We search 12 crystals of space group R-3m for one with a density of 4.9 g/cm³, within 0.3 g/cm³. One candidate at a time is calculated with PBEsol in VASP.

Below, the candidates are listed together with their mean atomic mass, which is known beforehand.

| candidate | mean atomic mass (u) |
|---|---|
| TiVC2 | 30.71 |
| LuYAg6 | 113.89 |
| In4AsP3 | 78.39 |
| PtRh | 149.00 |
| Zr2HfGeO8 | 46.80 |
| Ti5C2N3 | 30.54 |
| NaYO2 | 35.97 |
| ZrTiN2 | 41.78 |
| GaAuS2 | 82.70 |
| Ti3TaC4 | 46.57 |
| SrAu4P2 | 133.92 |
| ZrSi5N8 | 24.55 |

For crystals of space group R-3m, earlier results give a useful rule: when the mean atomic mass is higher, the density is mostly higher too. The choice below follows this rule.

The first calculation is for LuYAg6 and gives 9.9 g/cm³.

To lower the result, we choose a lower mean atomic mass. The candidate Zr2HfGeO8 (46.80 u) gives 7.5 g/cm³.

The value exceeds the target, so a crystal with a lower mean atomic mass comes next. For ZrSi5N8, with 24.55 u, the result is 4.4 g/cm³.

Linear estimate from the last two results: mean atomic mass about 28.14 u. The nearest remaining candidate, Ti5C2N3 at 30.54 u, gives 5.3 g/cm³.

No crystal was found. To see why the search stops, compare two facts. First, the results so far and the search rule require a mean atomic mass between 24.55 u and 30.54 u. Second, none of the candidates not yet tried lies in that range. The result nearest to the range was 5.3 g/cm³, for Ti5C2N3.